### Tuning the lattice parameter a of MgP4 (P2_1/c) by share of P replaced by As

For MgP4 (P2_1/c), the share of P replaced by As is sought at which the lattice parameter a equals 5.273 Å to within 0.009 Å. The runs use PBEsol in VASP. Calculations can be done at 0, 12.5, 50, 75 and 100 % and at no other setting.

Starting at 50 %, the result is 5.248 Å. The result falls short of the target, and a single run gives no direction. A second run at 12.5 % yields 5.162 Å.

The direction of the last step was wrong. A run on the other side, at 75 %, gives 5.275 Å. This agrees with 5.273 Å to within the tolerance, and the search is complete. Interpolation between the runs places an exact value of 5.273 Å at about 73.1 %.